Question: which of these 11 crystals of four elements reaches a volume per atom of 15.830 Å³, within 0.500 Å³? I answer it by calculating candidates one by one with r2SCAN+D3(BJ)-ATM in the unnamed plane-wave code.

The mean atomic mass of each candidate is already known and listed below.

```
candidate           mean atomic mass (u)
GaInBiAs (R3m)                    117.11
NbIrRu2O8 (Imm2)                   51.27
AlGa3P2N2 (P3m1)                   40.76
SnH9C3Br (P2_1/m)                  17.41
AlBPN (P-6m2)                      20.69
Ba2LaRuO6 (P-1)                    61.06
ZrHf3Se3S5 (Cm)                    85.33
Cd2AgCCl (P4mm)                    76.03
LaAgSeO (P3m1)                     85.44
Cu3Au4PdSn4 (C2/m)                129.98
Ba2ZrTiO6 (Pmm2)                   50.97
```

I choose using a trend from earlier results for crystals of four elements: where the mean atomic mass is higher, the volume per atom is mostly larger as well. First I calculate LaAgSeO: 23.375 Å³. The value is too high, so the next candidate is AlGa3P2N2, with a lower mean atomic mass of 40.76 u. It yields 15.403 Å³. This crystal meets the requirement, and the search ends.